Which share of Te replaced by S gives In2Te3 (Imm2) a mean nearest-neighbour distance of 2.802 Å, to within 0.020 Å? We find out by calculating with PBE in the unnamed plane-wave code. The runs are limited to 0, 33.3, 66.7 and 100 %, and nothing in between.

The first run, at 66.7 %, gives 2.595 Å.

We need a higher value but can't tell the direction from one run, so we check 33.3 %. It gives 2.661 Å.

That step goes the right way but not far enough, so we push on to 0 %, which gives 2.808 Å.

We now hit 2.802 Å within the tolerance, which finishes the search after three runs.